Which of the 14 crystals of space group P-6m2 has a density of states near the Fermi level of 0.54 states/eV per atom, to within 0.01 states/eV per atom? The density of states near the Fermi level is calculated for one candidate at a time with rev-vdW-DF2 in CP2K. All structures were first relaxed with PBE and then used unchanged in the calculations. The mean atomic mass of each candidate is already known and is listed below.

| candidate | mean atomic mass (u) |
|---|---|
| GaBC | 31 |
| GaIn6Sb | 110 |
| Ru3Mo | 100 |
| Sc4AlGeC2 | 38 |
| Hf4AlGeC2 | 105 |
| TaW2N3 | 98 |
| Nb2MoCN2 | 54 |
| Mg6GaSb | 42 |
| Zr4AlGeC2 | 61 |
| Ta4AlGeC2 | 106 |
| TaNbC2 | 74 |
| SiBC | 17 |
| Zn6GaSb | 73 |
| GaTl6Sb | 177 |

In earlier results for crystals of space group P-6m2, crystals whose mean atomic mass is higher mostly have a density of states near the Fermi level that is higher as well. This trend steers the search. The search starts with GaBC. Its density of states near the Fermi level comes out at 0.26 states/eV per atom. The result lies below the target. We therefore move to a higher mean atomic mass and try TaW2N3 (98 u), which gives 0.43 states/eV per atom. The last result is short of the target, so the search moves to GaIn6Sb, which has a higher mean atomic mass (110 u). It returns 0.54 states/eV per atom. The value is close enough to 0.54 states/eV per atom, so this is the crystal required.